## Finding the pressure that gives AlIn2As2P (Cm) its target lattice parameter c

This memo tracks a search: for AlIn2As2P (Cm), what pressure brings the lattice parameter c to 5.72 Å within 0.01 Å? Each run uses MACE-MPA-0+D3(BJ) in MACE. We can run the calculations at 0, 2, 4 and 8 GPa and at no other settings.

First up is 0 GPa, giving 5.90 Å. So far the result is too high. We know that pressure usually shortens the lattice parameters, so that points to 4 GPa as the next setting. It gives 5.80 Å.

A straight line through the last two runs reaches the target at about 7.2 GPa. The nearest available setting is 8 GPa, which gives 5.72 Å. That result is within the tolerance, which wraps up the search after three runs.